The lattice parameter c of Co4Si3Ge (R3) is to reach 7.6808 Å, within 0.0020 Å, by a suitable choice of share of Co replaced by Ni. Calculations with PET-MAD-S 1.6+D3(BJ) in UPET find it. The search is restricted to 0, 6.25, 12.5 and 25 %, since no other settings can be run.

The first run, at 25 %, gives 7.7157 Å. Too high already at the end setting: this leaves only the settings on one side. Trying 6.25 % next gives 7.6801 Å. This lies within the tolerance, so the search ends after two runs.